We seek a crystal with an effective electron mass of 0.347 mₑ, within 0.020 mₑ, among 15 crystals that contain germanium. Each candidate is calculated in turn with LDA, using GPAW 26.7.0. All calculations start from structures that had been relaxed with PBE.

Earlier calculations give the minimum direct gap of each candidate. The values are listed below.

| candidate | structure | minimum direct gap (eV) |
|---|---|---|
| Li2GeTeO6 | R3 | 1.760 |
| SiGe5N8 | I-4 | 1.982 |
| HfGeO4 | Pmmn | 1.597 |
| SiGeSn2O8 | Cmmm | 1.007 |
| Zr3GeO8 | P2/m | 1.948 |
| Hf2SiGeO8 | Cmmm | 1.364 |
| SiGePbN4 | Pm | 0.503 |
| Zr2GeO6 | C2 | 4.432 |
| Si5Ge | P3m1 | 1.056 |
| SiGe3O8 | Cmmm | 1.763 |
| Zr2GeO6 | C222 | 4.446 |
| Hf2GeO6 | C222 | 4.310 |
| GeC2O6 | C222 | 3.970 |
| CaHgGeSe3 | P-6 | 1.296 |
| Li2GeS3 | Cc | 2.173 |

For crystals that contain germanium, those with a larger minimum direct gap have mostly shown a larger effective electron mass in earlier results. The choice of the next candidate follows this pattern.

First, GeC2O6 is examined. Its effective electron mass is 0.770 mₑ.

Since the result is too high, a candidate with a smaller minimum direct gap is chosen. Li2GeS3 has a minimum direct gap of 2.173 eV and gives 0.524 mₑ.

Fitting a straight line through the last two results points to a minimum direct gap of about 0.880 eV. SiGeSn2O8 is the closest candidate left, at 1.007 eV, and gives 0.206 mₑ.

A straight line through the last two results puts the target at a minimum direct gap of about 1.524 eV. Of the remaining candidates, HfGeO4 comes nearest, with 1.597 eV. It gives 0.341 mₑ.

It meets the target of 0.347 mₑ within the tolerance. The search ends after four runs.